The question is at which pressure the lattice parameter a of NaLiTa2Ge2O10 (C2) reaches 6.6113 Å, within 0.0200 Å. Calculations with PBEsol in VASP provide the answer. Calculations are available only at 0, 2, 4 and 8 GPa, so the search is confined to these settings.

Starting at 2 GPa, the calculation gives 6.5000 Å. It is known that pressure usually shortens the lattice parameters. As the result so far was too low, the search continued with 0 GPa, yielding 6.6193 Å. That result falls within the tolerance, which brought the search to an end.